Which of 13 crystals of space group R3m has an estimated Vickers hardness of 4.73 GPa, within 0.10 GPa? The estimated Vickers hardness is calculated with MACE-MPA-0 in MACE, one candidate at a time.

Values of the bulk modulus for all candidates, known from earlier calculations, are given here.

| candidate | bulk modulus (GPa) |
|---|---|
| Si6GeSnC6 | 158 |
| In7As6P | 55 |
| Al3InSb3As | 51 |
| Al7As3P4 | 90 |
| Al5B2As5P2 | 85 |
| InBSb2 | 39 |
| AlIn4As3P2 | 63 |
| Al7Sb3P4 | 73 |
| Si5Ge3Sn2 | 71 |
| Al2In5As5P2 | 61 |
| Al4InSb5 | 49 |
| Ga5As4P | 69 |
| AlIn3Sb3As | 46 |

To choose among the candidates, we use what earlier results for crystals of space group R3m show: a higher bulk modulus mostly comes with a higher estimated Vickers hardness. For AlIn4As3P2, the first candidate, the calculated estimated Vickers hardness is 3.77 GPa. Since the result lies below the target, we turn to a crystal with a higher bulk modulus. This is Al7Sb3P4, at 73 GPa, and it gives 4.71 GPa. That is within the tolerance of the target, and this crystal is the one we wanted.